Screening crystals that contain tungsten by formation energy

The task is to find, among 12 crystals that contain tungsten, a crystal with a formation energy of −1.0467 eV/atom, to within 0.0200 eV/atom. Each candidate is calculated separately with PET-OMAD-S+D3(BJ) in UPET 0.3.1.

Previous calculations provide the mean nearest-neighbour distance of each candidate. The table lists them.

```
candidate  structure  mean nearest-neighbour distance (Å)
WMoS4           C2/m                               2.3819
W3SeS5            Cm                               2.4003
WMoS4          P-6m2                               2.3838
WSeS          P6_3mc                               2.4303
W2TeS3        Pmn2_1                               2.4400
WMo2Se4S2         Cm                               2.4466
W4Se3S5           Pm                               2.4186
WSeS             R3m                               2.4308
WMoSe3S       Pmn2_1                               2.4655
W2SeS3        Pmn2_1                               2.4078
WMoSe4          Pmmn                               2.5047
WMo2Si6         C222                               2.5264
```

Earlier results for crystals that contain tungsten suggest a rule. Those with a larger mean nearest-neighbour distance mostly show a higher formation energy, and this steers the choice. Starting with WMoSe3S, we get −0.7313 eV/atom. The value is too high. WMoS4 (C2/m), with a smaller mean nearest-neighbour distance of 2.3819 Å, comes next and gives −1.0615 eV/atom. The search ends with this crystal, which meets the target after two runs.